Among 12 films that contain mercury, a crystal with a band gap of 0.36 eV (tolerance 0.07 eV) is sought. Each candidate is calculated separately with PBEsol in GPAW 26.7.0.

For each candidate, the mean nearest-neighbour distance from earlier calculations is as follows.

| candidate | crystal structure | film | mean nearest-neighbour distance (Å) |
|---|---|---|---|
| MgHgSe2(11-20) | R3m | 10.7 Å | 2.56 |
| ZnHgTeSe(11-20) | P3m1 | 6.5 Å | 2.50 |
| HgTe(10-10) | wurtzite | 15.9 Å | 2.78 |
| Cd2HgTeS2(11-20) | P3m1 | 4.3 Å | 2.50 |
| Zn5HgTe6(010) | Cm | 6.5 Å | 2.60 |
| K2HgAs(10-10) | P6_3/mmc | 4.5 Å | 2.89 |
| Hg2TeSe(110) | Pmc2_1 | 11.6 Å | 2.66 |
| NaScCdHg(110) | P4mm | 4.9 Å | 2.93 |
| CsYHgSe3(110) | Cmcm | 12.2 Å | 2.79 |
| HgS(10-10) | P3_221 | 11.9 Å | 2.36 |
| MnHgTeSe(11-20) | P3m1 | 4.4 Å | 2.52 |
| CdHg2Te2Se(010) | – | 14 Å, Se at the surface | 2.71 |

Selection rule, valid for films that contain mercury: a larger mean nearest-neighbour distance mostly indicates a smaller band gap, according to earlier results.

Starting with ZnHgTeSe(11-20), the calculation yields a band gap of 1.40 eV. To lower the result, HgTe(10-10) is chosen, whose mean nearest-neighbour distance is larger (2.78 Å). Its value is 0.23 eV. The value is too low. CdHg2Te2Se(010), with its smaller mean nearest-neighbour distance of 2.71 Å, is calculated next and yields 0.41 eV. This crystal meets the criterion, which concludes the search.